Screening crystals that contain scandium by minimum optical phonon frequency

Among 11 crystals that contain scandium, we look for a minimum optical phonon frequency of 136.1 cm⁻¹, with a tolerance of 4.0 cm⁻¹. The minimum optical phonon frequency is calculated with PET-MAD-S 1.6+D3(BJ) in UPET, one crystal after another.

Here are the bulk moduli of the candidates, from calculations done before.

| candidate | structure | bulk modulus (GPa) |
|---|---|---|
| YSc2GaN4 | R3m | 195 |
| Y2Sc3In2N7 | Imm2 | 183 |
| ScAl2InN4 | R3m | 235 |
| Y2Sc2GaInN6 | C2 | 163 |
| ScInS2 | R-3m | 53 |
| YSc4N5 | I4/m | 186 |
| YSc2InN4 | R3m | 182 |
| YSc2AlN4 | R3m | 197 |
| YScInN3 | Pmmm | 184 |
| YScInN3 | I4mm | 179 |
| ScSbI6 | R3 | 12 |

Earlier results for crystals that contain scandium show that those with a higher bulk modulus mostly have a higher minimum optical phonon frequency. This guides the choice of candidates.

1. We start with Y2Sc2GaInN6, which gives 89.5 cm⁻¹.
2. We need a higher value, so we choose YSc2AlN4 with its higher bulk modulus of 197 GPa. It gives 130.8 cm⁻¹.
3. Since the value is too low, we move to ScAl2InN4, which has a higher bulk modulus (235 GPa). The result is 135.3 cm⁻¹.

That meets the target: ScAl2InN4, with 135.3 cm⁻¹, found after three runs.